Target: film height of 10.251 Å for SnSb2Te2S2 (single layer), within 0.030 Å. Setting to vary: biaxial strain in its plane. Calculations with PBE in GPAW. Settings are limited to 0, +1, +2 and +4 %. Other values cannot be run.

First run at 0 %: 10.396 Å.

The value from the first run was too high. That run was already at an end of the available settings. So the search moves to the one side left. Next is +1 %, with 10.248 Å. This is within the tolerance of the target. The search ends.